Calculations with GFN1-xTB in tblite 0.8.0 were run for InAs (wurtzite) to find the biaxial strain in the (0001) plane giving a maximum zone-centre phonon frequency without LO shift of 245.22 cm⁻¹, within 0.60 cm⁻¹. Runs were limited to -3, -2, -1 and 0 %, and the answer was sought among these settings only.

At 0 %, the first calculation gave 232.42 cm⁻¹.

The first result, obtained at the end of the available range, was too low. Only one direction was left to search, and -1 % was tried next. It gave 236.65 cm⁻¹.

Drawing a straight line through the last two results gave about -3.0 % for the target. The run at -3 %, the nearest possible setting, gave 244.86 cm⁻¹.

With this result inside the tolerance, the search was complete after three runs.